# Determination of the strain along [100] under uniaxial stress that sets the density of AlGaB2N4 (Amm2)

Target: a density of 4.351 g/cm³ for AlGaB2N4 (Amm2), within 0.004 g/cm³. Variable: strain along [100] under uniaxial stress. Method: PBEsol in Quantum ESPRESSO 7.5. The available settings are restricted to -1, 0, +1 and +2 %.

Run 1 is made at 0 %. Result: 4.408 g/cm³. So far the result is too high. It is known that stretching a crystal usually lowers its density. The next setting is therefore +1 %, and it yields 4.379 g/cm³.

By a linear estimate through the last two points, the target lies at about +2.0 %. The next run uses +2 % and yields 4.351 g/cm³. The value is within the tolerance. The search ends.